## Sn3PbTe4 (Pm-3m): solving for the pressure that yields a given mean nearest-neighbour distance

The question here is at which pressure the mean nearest-neighbour distance of Sn3PbTe4 (Pm-3m) reaches 3.09 Å, within 0.01 Å. We answer it with r2SCAN calculations in VASP 6.6.1. Only the following settings are available for runs: 0, 1.5, 3 and 6 GPa.

Running at 0 GPa first, we obtain 3.21 Å.

So far the value is too high, and pressure usually brings the atoms closer together. That points to 1.5 GPa as the next setting, and it gives 3.17 Å.

That moved in the right direction, though not far enough. The next run is at 6 GPa, further on, and gives 3.09 Å.

That is close enough to 3.09 Å, and the search ends after three runs.